# Searching among films that contain silicon for a chosen ionisation energy

Calculations with AM05, run in Quantum ESPRESSO 7.5, are used here to find which of 8 films that contain silicon has an ionisation energy of 3.25 eV, within a tolerance of 0.10 eV, testing one candidate at a time. Before these calculations, each structure was relaxed with another method, PBEsol. Earlier calculations already provide the band gap of each candidate, as listed below.

| candidate | crystal structure | film | band gap (eV) |
|---|---|---|---|
| Si3Ge(11-20) | R3m | 7.8 Å, H-capped | 1.1 |
| Mg3BeSi2(111) | – | 15 Å, Be at the surface | 0.2 |
| ZnSiN2(11-20) | R3m | 9.2 Å | 1.2 |
| SiGe(110) | zinc blende | 9.8 Å, H-capped | 1.0 |
| CsSi(001) | Cmcm | 7.8 Å | 0.3 |
| SiO2(100) | P4_12_12 | 5.0 Å | 5.7 |
| Mg2Si(111) | – | 15 Å, Mg at the surface | 0.4 |
| TiSiO4(001) | P2_1 | 4.8 Å | 1.1 |

For films that contain silicon, earlier results suggest a useful rule: where the band gap is larger, the ionisation energy is mostly higher too. This helps decide which candidate to try.

The calculation for CsSi(001), the first candidate, gives 2.22 eV.

This is too low, so the next candidate should have a larger band gap: ZnSiN2(11-20), with 1.2 eV. It gives 5.37 eV.

Following a straight line through the latest pair of results gives a band gap of about 0.6 eV. At 0.4 eV, Mg2Si(111) is the closest candidate left, and it gives 3.20 eV.

With this, the target of 3.25 eV is met within the tolerance, and the search among the crystals is over.